Which of 15 crystals of space group I-4m2 has a maximum zone-centre phonon frequency without LO shift of 263 cm⁻¹, within 30 cm⁻¹? We calculate the maximum zone-centre phonon frequency without LO shift of one candidate at a time with SevenNet-l3i5 in SevenNet 0.13.0. Earlier work has calculated the volume per atom for all candidates. The table lists them.

| candidate | volume per atom (Å³) |
|---|---|
| Al5In2Sb7 | 31.969 |
| BeHg2Te2Se | 29.620 |
| TiVO4 | 11.604 |
| Ti2Al3N3O4 | 11.088 |
| ScTaSi2O8 | 10.649 |
| ZrTiO4 | 13.314 |
| MnCoB2 | 8.011 |
| YTaSi2O8 | 11.321 |
| YNbO4 | 15.257 |
| Al5Sb3As2 | 27.820 |
| GaGeSbS4 | 21.981 |
| ZrHf2TaN4 | 11.575 |
| NbAlO4 | 11.912 |
| GeSb2Te2Se2 | 28.730 |
| TiTaO4 | 12.634 |

The search draws on a trend in earlier results for crystals of space group I-4m2. Those with a larger volume per atom mostly show a lower maximum zone-centre phonon frequency without LO shift.

Ti2Al3N3O4 goes first, with a maximum zone-centre phonon frequency without LO shift of 942 cm⁻¹. Too high. We turn to Al5In2Sb7, whose volume per atom is larger at 31.969 Å³, and obtain 279 cm⁻¹. That matches the target of 263 cm⁻¹, and the search ends after two runs.